### Screening crystals of four elements for a target band gap

We search 12 crystals of four elements for a band gap of 3.80 eV, within 0.20 eV. One candidate is calculated at a time, with PBE in CP2K. Before these calculations, all structures had been relaxed with r2SCAN. For all candidates, the mean atomic mass is known in advance:

| candidate | structure | mean atomic mass (u) |
|---|---|---|
| Zr3Hf3N4O6 | Cm | 60 |
| Mg2TiGeO6 | Cc | 27 |
| AlGaIn6S8 | Amm2 | 65 |
| AlGaIn6Se8 | Amm2 | 89 |
| HfTiPb2O6 | P4mm | 74 |
| NiWPb2O6 | I4/m | 75 |
| Zr3Hf3Si2O16 | F222 | 47 |
| NbAlWC | P6_3mc | 79 |
| TaVMoC2 | R3m | 70 |
| Ba3HfTi2O9 | Amm2 | 55 |
| TaNbAl2O8 | Cmmm | 38 |
| Mg2HfGeO6 | R3 | 40 |

Among crystals of four elements, a higher mean atomic mass mostly goes with a smaller band gap. Earlier results show this, and the search uses it.

First we calculate Ba3HfTi2O9. The band gap is 2.58 eV. This is too low. So a crystal with a lower mean atomic mass is next: Mg2HfGeO6, with 40 u. It gives 4.08 eV. By a straight line through the last two points, the target lies at a mean atomic mass near 43 u. We pick Zr3Hf3Si2O16, with 47 u. It gives 3.92 eV. This crystal is the match. The search took three runs.